# Search over biaxial strain in the (001) plane for a target band gap in BaO2 (I4/mmm)

Using r2SCAN in VASP, we searched for the biaxial strain in the (001) plane that brings the band gap of BaO2 (I4/mmm) to 2.81 eV, with a tolerance of 0.01 eV. The calculations could only be carried out at -2.4, -1.2, 0, +1.2 and +2.4 %, so the answer has to be read from these settings.

The search opened with a run at 0 %, which gave 2.74 eV. Since the value was below the target and one run alone gave no indication of direction, we tried −1.2 % next and obtained 2.81 eV. Since this is within the tolerance, the search was complete.